At which biaxial strain in the (0001) plane does the volume per atom of BaAlGeH (P3m1) reach 21.22 Å³, within 0.05 Å³? Calculations with PBEsol in Quantum ESPRESSO answer this. We are restricted to the settings -2, -1, 0, +1 and +2 %, since these are the only ones for which calculations can be run.

We begin at 0 % and obtain 20.71 Å³. It helps here to recall that stretching a crystal usually gives it more volume. The value obtained so far is too low, so the next run uses +2 %, on the side this indicates, and yields 21.20 Å³. This lies within the tolerance of the target, so the search ends after two runs.